## The bulk modulus of crystals of space group C2/m and a search for a target value

Our candidates are 16 crystals of space group C2/m. The goal is a bulk modulus of 190.42 GPa, within 9.00 GPa. Each calculation uses PET-OMAD-S in UPET and covers one crystal.

Earlier calculations give the volume per atom of each candidate. Here they are.

| candidate | volume per atom (Å³) |
|---|---|
| W3Mo2Si10 | 13.33 |
| Ti6C5 | 10.87 |
| BaSrAl8 | 22.35 |
| ZrHf2Ti2N5 | 10.69 |
| Ga2InCu3O6 | 11.76 |
| YSc4Al2N7 | 10.88 |
| Hf2Ru5N7 | 9.95 |
| ZrSi4GeN8 | 9.49 |
| CuAu3Sn4 | 21.43 |
| YSc2Ga3N6 | 11.18 |
| Al2GaCu3S6 | 18.45 |
| InCu3Rh2O6 | 12.20 |
| YTlTeS | 28.46 |
| InSb | 26.18 |
| Mg2PdPt | 15.91 |
| Cs3I2Br | 43.16 |

Earlier results for crystals of space group C2/m link the two properties the opposite way: a larger volume per atom mostly comes with a lower bulk modulus. This holds for crystals of space group C2/m, and we use it to guide the choice.

1. First candidate: YSc2Ga3N6. Its bulk modulus is 165.70 GPa.
2. We are below the target. So we look for a smaller volume per atom. ZrSi4GeN8, at 9.49 Å³, gives 255.73 GPa.
3. Too high. The next candidate should have a larger volume per atom. We choose YSc4Al2N7, whose volume per atom is 10.88 Å³, and get 198.16 GPa.

It meets the target within the tolerance. We have found our crystal.